Finding the thickness of a film with (0001) faces that gives Cs (hcp) the wanted mean nearest-neighbour distance

We look for the thickness of a film with (0001) faces that gives Cs (hcp) a mean nearest-neighbour distance of 5.4485 Å, within 0.0030 Å. Each run is a PBE calculation in GPAW. You can run the calculation at 4.4, 8.8, 13.2 and 17.6 Å, but at no other setting.

The first run is at 13.2 Å. It gives 5.4542 Å. This is too high. One run does not show which way to go. So we make a second run at 8.8 Å. It gives 5.4589 Å. That was the wrong direction. The next run is at 17.6 Å, on the other side. It gives 5.4467 Å. The result at 17.6 Å is 5.4467 Å. This is close enough to 5.4485 Å, so we stop here.

For reference, the table below lists the runs in the order in which they were carried out.

| thickness (Å) | mean nearest-neighbour distance (Å) |
|---|---|
| 13.2 | 5.4542 |
| 8.8 | 5.4589 |
| 17.6 | 5.4467 |